# Screening crystals that contain titanium for a target maximum zone-centre phonon frequency without LO shift

Which of 12 crystals that contain titanium has a maximum zone-centre phonon frequency without LO shift of 444.08 cm⁻¹, within 20.00 cm⁻¹? To find out, the maximum zone-centre phonon frequency without LO shift is calculated with HSE06 in the unnamed plane-wave code, one candidate at a time.

The table below gathers the volume per atom of each candidate, taken from earlier calculations.

```
candidate     structure  volume per atom (Å³)
Ti4PdPt3Ge4       P-43m                  17.3
Ti2Ni            I4/mcm                  14.6
HfTiZn2O6            R3                  10.9
TiSi2              Fddd                  13.9
MgTiF6              R-3                  14.2
HfTiO4           I4_1md                  11.4
TiAlPt2          P4/mmm                  14.6
Ti3Sn        Cu3Au type                  17.8
Ti3N             P6_322                  13.6
KBaTi2O6          Fm-3m                  12.3
Ti2V               Cmcm                  15.7
Ti2NiMo          P4/mmm                  14.6
```

In earlier calculations on crystals that contain titanium, a larger volume per atom has mostly been accompanied by a lower maximum zone-centre phonon frequency without LO shift, which gives the search a sensible direction.

For HfTiZn2O6, the first crystal tried, the result is 778.16 cm⁻¹.

Being too high, the result points towards a larger volume per atom, so TiSi2 is tried next. Its volume per atom is 13.9 Å³, and it yields 440.74 cm⁻¹.

The result sits close enough to the target to settle the matter, and the search ends with this crystal after two runs.